We ask what biaxial strain in the (001) plane brings the minimum direct gap of SiO2 (I4/mmm) to 5.178 eV, allowing a deviation of 0.006 eV. The answer is sought through calculations with PBE in GPAW. The search is confined to the settings 0, +0.5, +1 and +1.5 %, since these are the only ones at which a run can be made.

The search opens with a run at 0 %, which gives 5.302 eV. The search began at an end of the available settings, where the result proved too high. With every remaining option on the opposite side, the natural next step was +0.5 %, and it produced 5.276 eV. This is closer, though not yet close enough, so we continue in the same direction to +1 %, where the result is 5.230 eV. A straight line through the last two runs reaches the target at about +1.57 %. The nearest available setting is +1.5 %, which gives 5.178 eV. The value is within the tolerance, so the search stops at this point.